The task was to identify which of 12 crystals of space group P-6m2 has an effective hole mass of 0.341 mₑ within 0.050 mₑ. The effective hole mass was computed successively for individual candidates with LDA in CP2K. As a starting point, the table below lists the minimum direct gap of each candidate as obtained in earlier calculations.

```
candidate  minimum direct gap (eV)
Ca2PBr                        1.48
GaInS2                        0.94
Y2ScAlO6                      3.07
InBPN                         0.83
B4PN3                         0.35
GaB3P2N2                      0.57
CrMoSe4                       0.61
Al2SeS                        2.25
SiGe                          0.66
AlB3P2N2                      0.56
Ca2IBr3                       3.22
GaBS2                         2.24
```

The choice of candidates was guided by earlier results for crystals of space group P-6m2, in which a larger minimum direct gap mostly goes with a larger effective hole mass. The first candidate, SiGe, gives an effective hole mass of 0.187 mₑ. To raise the result, we selected a crystal with a larger minimum direct gap: GaInS2, at 0.94 eV. Its calculation yields 0.303 mₑ. This agrees with the target of 0.341 mₑ within the tolerance, so this crystal is the one sought, identified after two runs.